At which share of Li replaced by In does Li3Bi (Fm-3m) have a distance to the site's neighbours of 3.0310 Å, within 0.0010 Å? This is determined with PBEsol calculations in GPAW. Only the following settings are available for runs: 0, 2.08, 4.17 and 8.33 %.

Starting at 0 % gives 2.8901 Å.
The opening run at the end of the available range fell short of the target. With one side excluded, 2.08 % is tried next. It gives 3.0270 Å.
Not far enough yet. A run further on, at 4.17 %, gives 3.0307 Å.
The result lies within the tolerance, and no further runs are needed.